At which share of Te replaced by Se would the mean nearest-neighbour distance of CdTe (zinc blende) come to 2.72 Å, within 0.01 Å? We answered this with SevenNet-l3i5 runs in SevenNet 0.13.0. Runs were possible only at 0, 25, 50, 75 and 100 %.

At 25 %, the first result was 2.78 Å. As the value was too high and the direction unclear, we made a second run at 50 %. The result was 2.75 Å. From a straight line through the last two points, the target lay at about 75 %. The run at 75 %, the nearest setting, gave 2.72 Å. This was within the tolerance, and the search ended after three runs.